### A screen of crystals of space group Fddd for a chosen density

Using GPAW 26.7.0 with LDA, we go through 8 crystals of space group Fddd, one at a time, to find a density of 2.8 g/cm³ within 0.2 g/cm³.

We already have the mean atomic mass for all candidates, as listed below.

\begin{tabular}{lr}
\hline
candidate & mean atomic mass (u) \\
\hline
HfSi2 & 78 \\
In2Ru & 110 \\
TiSi2 & 35 \\
Na2SO4 & 20 \\
Al2Ru & 52 \\
ZrSi2 & 49 \\
MoSi2 & 51 \\
Ga2Ru & 80 \\
\hline
\end{tabular}

Among crystals of space group Fddd, a higher mean atomic mass has mostly gone with a higher density in earlier results, which helps us decide what to try.

Our first calculation is for MoSi2, and it gives a density of 6.5 g/cm³. Since the result is above the target, we pick a crystal with a lower mean atomic mass, namely Na2SO4 (20 u). It gives 2.8 g/cm³. That matches the target of 2.8 g/cm³, so this is the crystal we were looking for, found after two runs.